### The band gap across crystals of space group C2/m and how to locate a target value

Among 11 crystals of space group C2/m, we look for a band gap of 6.50 eV, within 0.30 eV. The band gap of each candidate is calculated in turn, with HISS+SOC in the unnamed plane-wave code. The following table gives the mean nearest-neighbour distance for each candidate, as obtained in earlier calculations.

| candidate | mean nearest-neighbour distance (Å) |
|---|---|
| BaW2Se6 | 2.530 |
| GeSn2Te4 | 2.949 |
| BaW2O6 | 1.972 |
| BaW2S6 | 2.402 |
| GeSn2Te2Se2 | 2.853 |
| MgBi2O6 | 1.995 |
| SrW2O6 | 1.952 |
| MgTa2O6 | 1.872 |
| MgP2O6 | 1.566 |
| MgAs2O6 | 1.698 |
| GeSn2Se4 | 2.738 |

The search is guided by a trend seen in earlier results for crystals of space group C2/m, where a larger mean nearest-neighbour distance mostly goes with a smaller band gap.

For SrW2O6, our first candidate, the calculation gives 3.08 eV.

The result is below the target, so the next candidate should have a smaller mean nearest-neighbour distance. We take MgP2O6, whose mean nearest-neighbour distance is 1.566 Å, and get 8.59 eV.

A linear estimate from the last two results points to a mean nearest-neighbour distance near 1.712 Å. The closest remaining candidate is MgAs2O6 (1.698 Å), which gives 6.00 eV.

After three runs, the search ends without a match. The results so far, together with the rule that guided the search, place the wanted crystal at a mean nearest-neighbour distance between 1.566 Å and 1.698 Å, but none of the untried candidates falls in that range. The closest result was that of MgAs2O6, at 6.00 eV.